We look for the thickness of a film with (110) faces that gives ScAlN2 (P4/mmm) a band gap of 1.184 eV, within 0.020 eV. Each run is an LDA calculation in CP2K. These calculations start from structures that were already relaxed with r2SCAN. Runs were possible at a fixed set of settings only. These were 6.4, 10.7, 15 and 19.3 Å.

We start at 19.3 Å. The result is 0.915 eV.

A value that is too low at an end of the range leaves just one direction to go. So the search moves to 10.7 Å. This run gives 1.193 eV. The value is within the tolerance. No further runs are needed.